Which pressure yields a band gap of 0.63 eV (within 0.01 eV) for Si4SnC5 (P3m1)? We answer with PBE calculations in VASP 6.6.1. The set of possible settings consists of 0, 1.5, 3 and 6 GPa and nothing in between.

At 6 GPa, the first calculation yields 0.54 eV. The run at the extreme setting returns a value below the target. This leaves settings on one side only, and the next candidate there is 3 GPa. It yields 0.59 eV.

The last two runs, joined by a straight line, reach the target near 0.6 GPa. The run at 0 GPa, the nearest setting, returns 0.63 eV. With this run the target 0.63 eV is met within the tolerance. The search is complete after three runs.